Here it is shown how one of 10 crystals that contain indium can be found with a maximum zone-centre phonon frequency without LO shift within 20 cm⁻¹ of 81 cm⁻¹. Each calculation is made with PBEsol in VASP and covers a single candidate. Before the search is started, the known values of volume per atom for the candidates are listed, taken from earlier calculations.

\begin{tabular}{lrr}
\hline
candidate & structure & volume per atom (Å³) \\
\hline
AlInCdO4 & R3m & 12.278 \\
Sc3In2N5 & C2/m & 11.754 \\
ZrInCu2 & Heusler & 15.974 \\
Lu2ScInN4 & I-4m2 & 12.562 \\
Sc4InN5 & I4/mmm & 11.493 \\
Sc4InN5 & R-3m & 11.470 \\
AlGaIn2N4 & I-4 & 12.987 \\
Al2In & I4/mmm & 19.391 \\
InI & Cmcm & 34.655 \\
AlIn4Sb3As2 & Cm & 30.837 \\
\hline
\end{tabular}

The choice of candidates can be guided by earlier results for crystals that contain indium. In those, the maximum zone-centre phonon frequency without LO shift was mostly lower when the volume per atom was larger.

First, Sc4InN5 (I4/mmm) is calculated, and a value of 630 cm⁻¹ is found. The result lies above the target. For this reason AlIn4Sb3As2 is taken next, as its volume per atom is larger (30.837 Å³). A value of 330 cm⁻¹ is obtained. A larger volume per atom should bring the value down, so InI is chosen, with 34.655 Å³. Its result is 88 cm⁻¹. A value of 88 cm⁻¹ is found for InI, which is close enough to 81 cm⁻¹. The search ends here, after three runs.